The question is which of these 9 crystals that contain scandium has an effective hole mass of 1.643 mₑ, within 0.050 mₑ. The effective hole mass is calculated with r2SCAN in VASP, one candidate at a time. The crystal structures were relaxed with PBEsol beforehand, and these calculations use those geometries.

The table lists the band gap for each candidate, as obtained in earlier calculations.

\begin{tabular}{lrr}
\hline
candidate & structure & band gap (eV) \\
\hline
LaScO3 & P2/m & 3.22 \\
YScIn2N4 & R-3m & 1.53 \\
ScInO3 & R-3 & 3.64 \\
Y4Sc2GaInN8 & Cm & 1.20 \\
Sc5GaN6 & P-6m2 & 1.37 \\
ScGaBi2O6 & R-3 & 3.10 \\
ScTaPb2O6 & Amm2 & 3.19 \\
YScN2 & P3m1 & 1.63 \\
YSc3InN5 & Cm & 1.12 \\
\hline
\end{tabular}

In earlier results for crystals that contain scandium, the band gap and the effective hole mass mostly rise together. A larger band gap therefore points to a larger effective hole mass, and that guides the choice.

First up is ScInO3. Its effective hole mass comes out at 2.298 mₑ. The last result lies above the target. Going to a smaller band gap, the choice is ScGaBi2O6 with 3.10 eV, giving 1.660 mₑ. That is within the tolerance, so this crystal is the one being looked for.